### Crystals of space group C2: locating a target band gap

Calculations with r2SCAN in VASP, done one candidate at a time, are used to find which of 16 crystals of space group C2 has a band gap of 6.4 eV within 0.2 eV. Relaxed structures served as input, obtained beforehand with PBEsol.

Known values of mean atomic mass for all candidates are listed below.

| candidate | mean atomic mass (u) |
|---|---|
| ZrHf3Si6Ge2 | 78 |
| Rb2NaTi2AgO6 | 41 |
| LaYAg2W4O16 | 60 |
| Te2Se | 111 |
| HfTi2O6 | 41 |
| Zn6Te5Se | 92 |
| MgZn2Cd3S6 | 57 |
| V2Pb3O8 | 65 |
| NaLiAl2Si4O12 | 19 |
| Si2SeS3 | 39 |
| YAlSi2O7 | 26 |
| Si6GeSn4C | 61 |
| TaNb3Bi4 | 162 |
| ZrTiSi2Ge2 | 57 |
| GeSeS | 61 |
| HfSi3O8 | 33 |

Within crystals of space group C2, earlier results link a higher mean atomic mass to a smaller band gap in most cases, which guides the choice of candidates.

HfTi2O6 comes first. Its band gap is 4.3 eV.

With the result too low, NaLiAl2Si4O12 is chosen for its lower mean atomic mass of 19 u. It returns 6.3 eV.

That value meets the target of 6.4 eV, so this crystal is the one looked for.